Screening of crystals that contain tin for a target shear modulus

It is to be found which of 11 crystals that contain tin reaches a shear modulus of 64.4 GPa to within 3.0 GPa. For this, r2SCAN calculations in the unnamed code are run on one candidate at a time.

The following table lists the volume per atom of the candidates, taken from earlier calculations.

| candidate | structure | volume per atom (Å³) |
|---|---|---|
| Hf3Sn3N8 | P-6 | 16.78 |
| LiCo2Sn | Heusler | 12.68 |
| MgScGaSnN4 | Pm | 13.38 |
| SiSn5C6 | P31m | 14.94 |
| BaSrHfSnO6 | P4/nmm | 14.02 |
| ZnCdSn2As2P2 | P1 | 25.35 |
| CoSn | P6/mmm | 16.61 |
| BaSrTiSnO6 | I-4 | 13.03 |
| K2GeSnSb2 | P3m1 | 34.53 |
| Sn4Te3S5 | R3m | 27.86 |
| Zn6SnO8 | Fm-3m | 10.64 |

The selection is guided by a trend seen in earlier results for crystals that contain tin: where the volume per atom is larger, the shear modulus is mostly lower.

A first calculation was made for Sn4Te3S5, giving 18.1 GPa. To bring the result up, a candidate with a smaller volume per atom is needed. The next calculation is for Hf3Sn3N8, with a volume per atom of 16.78 Å³, and gives 24.4 GPa. Since the result was too low, Zn6SnO8 was chosen next for its smaller volume per atom of 10.64 Å³. A value of 63.5 GPa was obtained. The result matches the target, 64.4 GPa, and this crystal is accepted. The search is completed after three runs.